This brief seeks the biaxial strain in its plane that brings the film height of WS2 (single layer) to 3.10 Å within 0.01 Å, using PBEsol in ABINIT. The available settings are limited to 0, +1.2, +2.4 and +4.8 %.

A first run at 0 % yields 3.14 Å.

The first run used a setting at one end of the available range, and its value was too high. Only settings on one side therefore remain, and the next is +1.2 %, which gives 3.11 Å. The result is close enough to the target, and no further runs are needed.